## Choosing among crystals that contain nickel by their Young's moduli

The task is to find, among 11 crystals that contain nickel, one whose Young's modulus is 58.07 GPa to within 4.00 GPa. Each candidate is calculated separately with SevenNet-l3i5 in SevenNet 0.13.0.

From earlier calculations we know the volume per atom of each candidate. These values are collected below.

\begin{tabular}{lr}
\hline
candidate & volume per atom (Å³) \\
\hline
AlNiAg (R3m) & 15.313 \\
In2NiPdSn4 (P-3m1) & 24.009 \\
HfTiNiSi2 (I-4m2) & 15.118 \\
Ta2Al8NiCu (P4/mmm) & 18.387 \\
Ni6Bi5Sb (R32) & 19.370 \\
NiPtSiGe (Pmn2\_1) & 14.646 \\
NiAuSn2 (P3m1) & 20.303 \\
NbNi2Rh (P4/mmm) & 13.459 \\
Ni2PdPt (C2/m) & 13.518 \\
CoNiSiGe (P2\_1/m) & 12.762 \\
LiNi2Si (P6\_3/mmc) & 12.182 \\
\hline
\end{tabular}

For crystals that contain nickel, earlier results show that volume per atom and Young's modulus mostly move in opposite directions: a larger volume per atom usually means a lower Young's modulus. The choice follows from this.

The first candidate is Ta2Al8NiCu, with a Young's modulus of 124.73 GPa.

Since the value is too high, we choose In2NiPdSn4, whose volume per atom is larger, at 24.009 Å³. Its result is 33.06 GPa.

Too low. A smaller volume per atom should help, so the next candidate is NiAuSn2, with a volume per atom of 20.303 Å³. It gives 60.18 GPa.

No further crystals need to be checked, since this one is within the tolerance of the target.